The problem is to find the biaxial strain in the (010) plane at which the minimum direct gap of SnSiO4 (Cmmm) reaches 1.11 eV, within 0.04 eV. Calculations with PBEsol in Quantum ESPRESSO are used to answer it. The geometries were not optimized anew: they had been relaxed beforehand with PBE. The search is restricted to the settings at which runs can be performed, namely 0, +1, +2 and +3 %.

We begin at 0 %, which yields 1.79 eV. The first run was made at the extreme setting, and the value obtained is too high. Only settings on one side remain, so +2 % is taken next. It gives 1.31 eV.

A linear estimate from the last two results places the target near +2.8 %. We therefore run at +3 %, the nearest setting available, and obtain 1.08 eV. This agrees with the target within the tolerance, and the search concludes.